Adjusting biaxial strain in the (001) plane to reach a target volume per atom in NaNb4O5F (P4/mmm)

At which biaxial strain in the (001) plane does NaNb4O5F (P4/mmm) have a volume per atom of 13.3 Å³, to within 0.1 Å³? Calculations with optB88-vdW in CP2K 2026.2 are used to answer this. For now, the runs are limited to the settings -2, -1, 0 and +1 %.

At 0 %, the first result is 13.1 Å³. Our value at this stage is too low, and stretching a crystal usually gives it more volume. The next setting is therefore +1 %, with a result of 13.3 Å³. Being within the tolerance, this result concludes the search.